### The density of WO3 (P4/nmm) as a function of the biaxial strain in the (110) plane

We seek the biaxial strain in the (110) plane at which WO3 (P4/nmm) attains a density of 7.02 g/cm³, within 0.04 g/cm³, using PBE calculations in VASP 6.6.1. Calculations are, however, available only at -4.5, -3, -1.5 and 0 %, so the answer must be drawn from these settings alone.

Starting at 0 %, one obtains 6.71 g/cm³. Because stretching a crystal usually lowers its density, a value that is too low indicates which side of the range to explore. The next run, at -3 %, yields 7.10 g/cm³. The results at -3 % and 0 % fall on either side of the target. A run at the intermediate setting -1.5 % gives 6.90 g/cm³. No setting meets the requirement. The target of 7.02 g/cm³ lies between the results for -3 % and -1.5 %, which are neighbouring settings, but neither result is within the tolerance. The closer of the two is -3 %, with 7.10 g/cm³. Linear interpolation between them reaches the target at about -2.4 %.

For reference, every run is gathered in the following table, arranged in the order in which it was made.

```
strain (%)  density (g/cm³)
0                      6.71
-3                     7.10
-1.5                   6.90
```